Y3TaO7 (C222_1): adjusting the biaxial strain in the (001) plane to obtain a set strain normal to the plane

For Y3TaO7 (C222_1), the biaxial strain in the (001) plane was varied to bring the strain normal to the plane to 2.220 %, within 0.200 %. Each run was a MACE-MPA-0 calculation in MACE. Because runs were possible at -3, -1.5, +1.5 and +3 % only, the search was restricted to this set of settings.

The first setting tried was +3 %, and the result was -1.861 %. At this point the value was too low. From physics, a crystal that is stretched in a plane usually gets thinner across it. Following this, -1.5 % was run next and gave 1.078 %.

A linear estimate based on the last two runs gave about -3.2 %. The run at the nearest available setting, -3 %, gave 2.226 %. This was within the tolerance of the target, so the search ended.